Runs with MACE-MPA-0 in MACE are used to find the pressure that brings the lattice parameter c of PtSi (Pnma) to 5.9971 Å, within 0.0070 Å. Calculations are available only at 0, 5, 10 and 20 GPa.

The first run, at 0 GPa, gives 6.0762 Å. The value so far is too high. Since pressure usually shortens the lattice parameters, the next setting is 5 GPa, which gives 6.0403 Å.

The last two runs, joined by a straight line, point to about 11.0 GPa. At 10 GPa, the nearest available setting, the value is 6.0130 Å. Since the last step fell short, the search moves on to 20 GPa, which gives 5.9757 Å. Between 10 GPa and 20 GPa no further setting exists, although the target of 5.9971 Å falls between their results. Neither is close enough. 10 GPa comes closest, at 6.0130 Å, and a straight line through both results reaches the target at roughly 14.3 GPa.